## Selecting one of the films with (110) faces that contain ruthenium by its density of states near the Fermi level

The search looks among 12 films with (110) faces that contain ruthenium for one with a density of states near the Fermi level of 0.721 states/eV per atom, to within 0.030 states/eV per atom. Candidates are calculated one after the other with PBE in CP2K 2026.2.

Earlier calculations provide the mean nearest-neighbour distance for all candidates, shown in the table.

| candidate | crystal structure | film | mean nearest-neighbour distance (Å) |
|---|---|---|---|
| CoNi2RuSi4(110) | – | 8 Å, Co at the surface | 2.4014 |
| TiRu2W(110) | P4/mmm | 10.4 Å | 2.6098 |
| AlRu(110) | CsCl type | 6.3 Å | 2.5837 |
| NiPtRu2(110) | P4mm | 5.7 Å | 2.5697 |
| VNi2RuSi4(110) | – | 8 Å, V at the surface | 2.4342 |
| TiTaRu2(110) | P4/mmm | 4.4 Å | 2.5643 |
| NbRuO2(110) | – | 8 Å, Ru at the surface | 2.0253 |
| Ru(110) | fcc | 6.7 Å | 2.5743 |
| Al2NiRu(110) | P4/mmm | 6.3 Å | 2.5183 |
| Ni2IrRuSi4(110) | – | 8 Å, Ir at the surface | 2.4600 |
| Hf2NiRu(110) | Heusler | 9.1 Å | 2.6794 |
| NiRuSi2(110) | – | 8 Å, Ru at the surface | 2.4389 |

The choice is guided by a trend seen in earlier results for films with (110) faces that contain ruthenium: those with a larger mean nearest-neighbour distance mostly show a higher density of states near the Fermi level.

Starting with Al2NiRu(110), the density of states near the Fermi level comes out at 0.500 states/eV per atom. Since the value is too low, the search turns to a larger mean nearest-neighbour distance, choosing Hf2NiRu(110) (2.6794 Å). It gives 0.734 states/eV per atom. That matches the target of 0.721 states/eV per atom, and the search stops with this crystal.